The study seeks the share of Br replaced by I at which Ca4SiBr4 (P-43m) has a volume per atom of 37.4 Å³, within 0.3 Å³. We run PET-OMAD-S in UPET 0.3.1 to find it. Runs are available at 0, 25, 50, 75 and 100 % and at no other setting.

Our first run uses 0 % and returns 34.4 Å³. With the first run at an end setting already too low, the search continues in the one direction left open. It tries 50 % and obtains 37.6 Å³.

With this the search reaches 37.4 Å³ within the tolerance and stops. Interpolating between the runs, we expect exactly 37.4 Å³ at about 46.9 %.